The task is to find, among 11 crystals that contain selenium, a crystal whose longitudinal speed of sound is 2.9 km/s, within 0.1 km/s. Each candidate is calculated in turn with PET-OMat-S as implemented in UPET 0.3.1.

Each candidate's mean atomic mass is available beforehand and is shown below.

```
candidate        structure  mean atomic mass (u)
Li4Al2Ga2Te5Se3         P1                  68.5
MnCu3Se2S2            Cmm2                  58.5
ZnIn2Te3Se              Cm                 108.1
Hg5TeSe2S2            C222                 135.3
Ga2Se2S               Imm2                  65.9
Cd6Te4SeS               Cm                 108.0
MgCd5Te3Se3           P3m1                 100.5
Rb2Li2SeS             Pmm2                  49.3
Sc2AgAsSe2           I-4m2                  71.8
PtSnSe4               Imma                 104.9
Sb2Te2Se                Pm                 115.5
```

The choice of the next candidate follows a tendency seen in earlier results for crystals that contain selenium, where a higher mean atomic mass mostly goes with a lower longitudinal speed of sound. A first calculation for Li4Al2Ga2Te5Se3 yields 3.5 km/s. Because this is too high, the search moves to PtSnSe4, a crystal with a higher mean atomic mass of 104.9 u. Its result is 3.2 km/s. With the result above the target, we continue with Sb2Te2Se, whose mean atomic mass is higher at 115.5 u. It gives 2.0 km/s. From the last two results, a linear estimate suggests a mean atomic mass of about 107.6 u. We therefore calculate Cd6Te4SeS, whose mean atomic mass of 108.0 u is the closest left, and obtain 3.2 km/s. The last two results define a straight line that reaches the target at a mean atomic mass of about 109.9 u. The nearest candidate still available is ZnIn2Te3Se, with 108.1 u, and its result is 2.9 km/s. No further crystals need to be examined, since this one meets the target within the tolerance.